To find which of 12 crystals of space group P6_3mc reaches a formation energy of -2.270 eV/atom to within 0.080 eV/atom, candidates were calculated in turn using LDA as implemented in CP2K 2026.2. Values of the mean nearest-neighbour distance from earlier calculations are available for all candidates and are given in the table.

```
candidate  mean nearest-neighbour distance (Å)
TiSnO4                                  1.8014
CaGaAsO                                 2.1138
ZnS                                     2.2977
YAlCO                                   1.9772
YInCO                                   2.2001
Si3GeC2                                 1.9604
HgPbTe2                                 2.8599
CsSnAs                                  2.9580
Al2TeSe                                 2.5317
SiSn                                    2.5575
ZrS2                                    2.5278
RbSnAs                                  2.9067
```

The choice was guided by earlier results for crystals of space group P6_3mc, in which a larger mean nearest-neighbour distance usually accompanied a higher formation energy.

The initial candidate, SiSn, has a calculated formation energy of 0.147 eV/atom. Too high a value calls for a smaller mean nearest-neighbour distance, so TiSnO4, with 1.8014 Å, follows and gives -2.270 eV/atom. This crystal is therefore the one that was sought, and the search ended there.